### Tuning the density of Mo2Te2SeS (P3m1) by biaxial strain in the (0001) plane

The target was a density of 7.277 g/cm³ for Mo2Te2SeS (P3m1), with a tolerance of 0.020 g/cm³, and the setting to find was the biaxial strain in the (0001) plane. All runs used PBE+D3(BJ) in GPAW 26.7.0. The set of settings open to calculation was -1.5, -0.75, 0, +0.75 and +1.5 %, and nothing else.

At 0 %, the first result was 7.364 g/cm³. With the result too high, I used the fact that stretching a crystal usually lowers its density to pick the side of the next step. +1.5 % gave 7.192 g/cm³. A straight line through the last two runs reached the target at about +0.76 %. The nearest available setting was +0.75 %, which gave 7.277 g/cm³. With that run inside the tolerance, the search was complete after three runs.